## Search over share of Te replaced by Se for the mean nearest-neighbour distance of BeCu2GeTe4 (I-4)

Task: find the share of Te replaced by Se at which the mean nearest-neighbour distance of BeCu2GeTe4 (I-4) reaches 2.30 Å, within 0.01 Å. Calculations with r2SCAN in the unnamed code. Runs are available only at 0, 25, 50, 75 and 100 %.

At 0 %: 2.51 Å. Result of the first run is above the target. That run already sat at the limit of the range, so the search can only move one way. 25 % gives 2.40 Å. From a linear fit to the last two runs, target near 48 %. Closest setting 50 % gives 2.37 Å. Still short of the target. Further on at 75 % gives 2.33 Å. Estimate by straight line: 94 %. Next run at 100 %: 2.30 Å. That meets the tolerance. No further runs needed.